**Mean nearest-neighbour distance of InTlS2 (R-3m) as a function of shear strain between [0001] and [11-20]**

Calculations with CP2K at the LDA level are used to find the shear strain between [0001] and [11-20] at which InTlS2 (R-3m) has a mean nearest-neighbour distance of 2.686 Å ± 0.003 Å. Calculations are available only at 0, +2.25, +4.5 and +6.75 %.

Starting value: 2.748 Å at 0 %. The search started at an end of the setting range. That run gave a value above the target, so the remaining candidates all lie on one side of it. +2.25 % is next and gives 2.728 Å. A linear estimate based on the last two runs gives +7.0 %. The closest available setting is +6.75 %. It yields 2.687 Å. The result matches 2.686 Å within the tolerance. The search ends after three runs.

For reference, the complete list of runs follows, ordered by time of execution.

```
strain (%)  mean nearest-neighbour distance (Å)
0                                         2.748
2.25                                      2.728
6.75                                      2.687
```